## Adjusting the biaxial strain in the (001) plane to set the density of Ti4CN3 (Pmmm)

In this section, the biaxial strain in the (001) plane was sought at which the density of Ti4CN3 (Pmmm) reached 5.158 g/cm³ to within 0.010 g/cm³. The runs were made with GFN1-xTB in tblite. Calculations could be performed at 0, +1.5, +3 and +4.5 %, and at these settings alone.

Starting at 0 %, the calculation gave 5.439 g/cm³. Because stretching a crystal usually lowers its density, and the value up to this point was too high, +1.5 % was taken as the next setting. It yielded 5.346 g/cm³. The last two runs, joined by a straight line, pointed to about +4.5 %. The next run was therefore made at +4.5 %, the nearest setting available, and gave 5.155 g/cm³. With this value inside the tolerance, the search was complete after three runs.

The runs described above are listed in the table below in the order in which they were carried out.

```
strain (%)  density (g/cm³)
0                     5.439
1.5                   5.346
4.5                   5.155
```